We sought the biaxial strain in its plane at which HfSeS (single layer) had a mean nearest-neighbour distance of 2.5950 Å, within 0.0008 Å, and answered the question with r2SCAN in GPAW. Calculations could be performed at -1, -0.5, 0, +0.5 and +1 %, and at these settings alone.

At 0 %, the first calculation yielded 2.5906 Å.

The value obtained so far was too low. Since stretching a crystal usually moves its atoms apart, the next run used +0.5 %, which gave 2.5948 Å. This lay within the tolerance of the target, and the search ended there after two runs.